Using PET-OMat-S in UPET, we look for the pressure at which the lattice parameter a of Al2TeSe4 (I4/m) equals 7.915 Å to within 0.020 Å. Keep in mind that calculations are available only at 0, 0.5, 1 and 1.5 GPa, so the answer has to be one of these settings.

A first run at 0.5 GPa gives 7.807 Å. So far the result is too low. Recall that pressure usually shortens the lattice parameters. Following that, we try 0 GPa next and obtain 7.928 Å. This meets the target of 7.915 Å within the tolerance, so no further runs are needed. If we interpolate between the runs, we expect precisely 7.915 Å at about 0.054 GPa.